Effect of pressure on the volume per atom of NaF (rock salt)

At what pressure does the volume per atom of NaF (rock salt) come to 11.287 Å³, within 0.060 Å³? Calculations with r2SCAN in VASP answer this. Results are available solely for 0, 2, 4 and 8 GPa.

The first run, at 0 GPa, gives 12.025 Å³. The value so far is too high. Since pressure lowers the volume per atom, the next run uses 4 GPa, which gives 11.247 Å³. This meets the target within the tolerance and concludes the search. Interpolation between the runs places the exact value of 11.287 Å³ at about 3.79 GPa.